Matching a set maximum zone-centre phonon frequency without LO shift within crystals with the Heusler structure

Target: a maximum zone-centre phonon frequency without LO shift of 307.32 cm⁻¹, give or take 8.00 cm⁻¹. Candidates: 13 crystals with the Heusler structure. Method: PET-MAD-S 1.6 in UPET, one crystal per run.

The mean atomic mass of every candidate is already known:

| candidate | mean atomic mass (u) |
|---|---|
| LaTlHg2 | 186 |
| AgRu2W | 123 |
| Zn2AgAu | 109 |
| LiAg2Ge | 74 |
| ScZn2Au | 93 |
| LiPd2Ge | 73 |
| TaNb2W | 138 |
| LaZnHg2 | 151 |
| LiAg2Sn | 85 |
| PtRu2W | 145 |
| LiAg2Pb | 107 |
| CuAu2Bi | 167 |
| Ta2HgMo | 165 |

Among crystals with the Heusler structure, a higher mean atomic mass has mostly gone with a lower maximum zone-centre phonon frequency without LO shift in earlier results, so the search uses that. First candidate: Zn2AgAu. Its maximum zone-centre phonon frequency without LO shift comes out at 144.71 cm⁻¹. The result is below the target, so we move to a lower mean atomic mass. LiAg2Ge has 74 u and gives 308.32 cm⁻¹. LiAg2Ge gives 308.32 cm⁻¹, which meets the target of 307.32 cm⁻¹. That took two runs.